**Selecting a crystal by elastic constant C13 among crystals that contain tellurium**

Here, 11 crystals that contain tellurium are candidates, and the task is to find one whose elastic constant C13 is 44.7 GPa, within 0.6 GPa. Elastic constant C13 is calculated for each in turn with Stillinger-Weber in LAMMPS.

Each candidate's volume per atom, known from earlier calculations, is given in the following table.

```json
[
  {"candidate": "Zn4CdTeSe4", "structure": "R3m", "volume per atom (Å³)": 24.77},
  {"candidate": "Zn3Cd2Te5", "structure": "R3m", "volume per atom (Å³)": 30.48},
  {"candidate": "Hg5TeSe2S2", "structure": "I-4m2", "volume per atom (Å³)": 27.86},
  {"candidate": "Zn3HgTe4", "structure": "P6_3mc", "volume per atom (Å³)": 29.62},
  {"candidate": "Zn3CdTe2Se2", "structure": "P3m1", "volume per atom (Å³)": 26.67},
  {"candidate": "Cd6TeSe5", "structure": "P3m1", "volume per atom (Å³)": 28.66},
  {"candidate": "Zn6Te5Se", "structure": "P3m1", "volume per atom (Å³)": 27.38},
  {"candidate": "Zn4HgTe5", "structure": "I-4", "volume per atom (Å³)": 29.36},
  {"candidate": "Zn4HgTe2Se3", "structure": "R3m", "volume per atom (Å³)": 25.77},
  {"candidate": "Zn4TeSeS2", "structure": "I-42m", "volume per atom (Å³)": 22.83},
  {"candidate": "Hg5Te3Se2", "structure": "R3m", "volume per atom (Å³)": 31.40}
]
```

Guiding the choice here is a trend from earlier results for crystals that contain tellurium, in which a larger volume per atom mostly comes with a lower elastic constant C13. Starting with Zn6Te5Se, the elastic constant C13 comes out as 40.6 GPa. Since the result is too low, Zn3CdTe2Se2 is chosen for its smaller volume per atom (26.67 Å³). It gives 42.8 GPa. From a linear estimate through the last two results, the target lies near a volume per atom of 26.06 Å³. The closest remaining candidate is Zn4HgTe2Se3, at 25.77 Å³, giving 44.6 GPa. That value lies within the tolerance, and the search among crystals ends here after three runs.